Finding the strain along [100] under uniaxial stress that gives PdPtSn8 (C222) a target density

We want to find the strain along [100] under uniaxial stress that brings the density of PdPtSn8 (C222) to 8.08 g/cm³, give or take 0.01 g/cm³, using PBE in CP2K 2026.2. Runs can be done at -1.5, 0, +1.5 and +3 %, but not at any setting in between or beyond.

At 0 %, the first result is 8.18 g/cm³. Physics helps here: stretching a crystal usually lowers its density. As the current value is too high, we move to +1.5 %. The result is 8.13 g/cm³.

Drawing a straight line through the last two points puts the target near +3.0 %, so we run at +3 %, the closest setting available, and get 8.08 g/cm³. That is close enough to the target of 8.08 g/cm³, so the search ends after three runs.